Using UPET 0.3.1 with PET-OMat-S, we search for the biaxial strain in the (001) plane that gives Si2GeSn (P-4m2) a minimum optical phonon frequency of 80.22 cm⁻¹, accepting any result within 0.40 cm⁻¹ of this value. Within the present set of calculations, the setting can take only the values -2.4, -1.2, 0, +1.2 and +2.4 %, and values in between are not accessible.

Starting at -2.4 %, we obtain 74.01 cm⁻¹. With the first run placed at the outermost setting and its result below the target, every remaining candidate lies on one side. The next step is 0 %, and it gives 78.86 cm⁻¹. From a straight line through the last two points, the target should lie at about +0.7 %. The closest setting that can be used is +1.2 %, which yields 80.21 cm⁻¹. The target of 80.22 cm⁻¹ is thus met within the tolerance, which concludes the search.